**Search for a target change in volume per atom among point defects in crystals that contain indium**

Among 13 point defects in crystals that contain indium, one with a change in volume per atom of 3.102 % within 0.100 % is sought. Each candidate is calculated separately using GFN1-xTB in tblite 0.8.0. From earlier calculations, the distance to the site's neighbours of each candidate is known. The values are given in the following table.

```
candidate,crystal structure,defect,mean distance to neighbours (Å)
Al7InAs2P6,C2,"Ge-doped, cell of 32 atoms",2.5562
AlGa2In2P5,I-4m2,"As-doped, cell of 50 atoms",2.6146
In2AsP,P-4m2,"Se-doped, cell of 24 atoms",2.6946
InP,rock salt,"Sb-doped, cell of 32 atoms",2.8503
AlGa2InP4,P-42m,"Ge-doped, cell of 32 atoms",2.4130
Ga2In2AsP3,R3m,"Pb-doped, cell of 32 atoms",2.6338
Al5In2P7,R3m,"Si-doped, cell of 42 atoms",2.3288
In5As2P3,Cm,16.7% Sn,2.7818
GaIn4SbP4,R3m,"Se-doped, cell of 30 atoms",2.6412
GaIn6P7,R3m,5.56% Ge,2.3510
Ga5In2P7,R3m,20% Zn,2.5023
Al2Ga2InAs5,R3m,25% Si,2.3709
Al2GaIn2P5,R3m,"S-doped, cell of 30 atoms",2.5006
```

Earlier results for point defects in crystals that contain indium show that those with a larger distance to the site's neighbours mostly have a larger change in volume per atom. This was used to guide the choice. The search begins with Pb-doped Ga2In2AsP3, which gives 1.441 %. Too low a value calls for a larger distance to the site's neighbours. The next candidate, In5As2P3 with 16.7% Sn with 2.7818 Å, gives 3.039 %. The result matches the target of 3.102 %, so this is the crystal sought. The search took two runs.